Search over biaxial strain in the (100) plane for a set density in Zr4HfTiN6 (Cm)

Calculations with PBE, run in the unnamed code, are used to find the biaxial strain in the (100) plane at which Zr4HfTiN6 (Cm) has a density of 8.316 g/cm³ to within 0.020 g/cm³. Calculations are restricted to -3.6, -2.4, -1.2 and 0 %, with no values in between.

At 0 %, the first result is 8.000 g/cm³. So far the value is too low. It is known that stretching a crystal usually lowers its density. Accordingly, -1.2 % is tried next and gives 8.113 g/cm³.

From the last two runs, a linear estimate places the target at roughly -3.4 %. The run at -3.6 %, the nearest setting, yields 8.325 g/cm³. That is close enough to 8.316 g/cm³, and the search finishes here.